The aim here is to find the number of layers at which the minimum direct gap of MgCl2 (R-3m) reaches 6.36 eV, within 0.03 eV. This is done with calculations using PBE+D3(BJ) in GPAW with local orbitals. Only a fixed set of settings is available for the runs, namely 1, 2, 3 and 4 layers.

The value at 2 layers, the first setting tried, is 6.07 eV.

The value is below the target. Since a single run does not show the direction, a second run at 1 layer is needed, and it gives 6.36 eV. This is within the tolerance of the target, so the search ends here.